**Finding the biaxial strain in its plane that gives Sn2TeSe (single layer) a chosen band gap**

The task is to find the biaxial strain in its plane at which the band gap of Sn2TeSe (single layer) reaches 0.968 eV, within 0.030 eV. Calculations with r2SCAN in VASP answer it. Only -2.4, -1.2, 0, +1.2 and +2.4 % can be used. Other settings are not available for runs.

The first run is at 0 %. It gives 0.725 eV. The value is too low. With only one run, the right direction is unclear. The second run, at -2.4 %, gives 0.315 eV.

A straight line through the last two runs reaches the target at about +1.4 %. The nearest available setting is +1.2 %. It gives 0.862 eV. The last two runs define a straight line. It meets the target near +1.9 %. The run is made at +2.4 %, the nearest setting, and gives 0.959 eV. This lies within the tolerance. The search took four runs.